### The share of Cd replaced by Zn at which Cd5SeS4 (Imm2) reaches a desired shear modulus

At which share of Cd replaced by Zn does the shear modulus of Cd5SeS4 (Imm2) reach 31.8 GPa, within 0.5 GPa? Calculations with Stillinger-Weber in LAMMPS 22 Jul 2025 answer this. Only the settings 20, 60, 80 and 100 % are available for calculation.

A first calculation at 20 % yields 38.2 GPa. No setting lies past the first one, and that first run gives a value that is too high. The search therefore turns to the remaining side and tries 60 %, which produces 34.4 GPa. A linear estimate places the target around 87 %. We take the nearest setting, 80 %, and obtain 31.5 GPa. The value falls inside the tolerance around the target, which ends the search after three runs.